This section looks for the pressure that gives TaVS5 (I4mm) a lattice parameter c of 11.13 Å, within 0.02 Å. All runs use PET-OMat-S in UPET. Calculations are available only at 0, 0.5, 1 and 1.5 GPa.

The search starts at 0 GPa. The result is 11.22 Å. A result that is too high calls for a change of setting. The change is chosen because pressure usually shortens the lattice parameters. 1 GPa is taken next. It yields 11.03 Å. The straight line through the last two points gives 0.47 GPa. The nearest possible setting is 0.5 GPa. There the value is 11.13 Å. This value is close enough to the target. The search is complete.